The biaxial strain in the (010) plane required for a chosen volume per atom in Ag3Au2PdSn2 (Pm)

In this exercise, the biaxial strain in the (010) plane is varied until the volume per atom of Ag3Au2PdSn2 (Pm) equals 18.923 Å³ within 0.010 Å³. The values are calculated with PBE using VASP 6.6.1. The search is restricted to the settings at which runs can be performed, namely -0.5, 0, +0.5 and +1 %.

A first calculation at 0 % gives a value of 18.849 Å³. As the value found so far is too low and stretching a crystal usually gives it more volume, the search continues with +1 %. The result at this setting is 18.997 Å³. Drawing a straight line through the two most recent points, we expect the target at roughly +0.50 %. The closest setting we can use is +0.5 %. It gives 18.922 Å³. This agrees with the target within the tolerance, and the search concludes.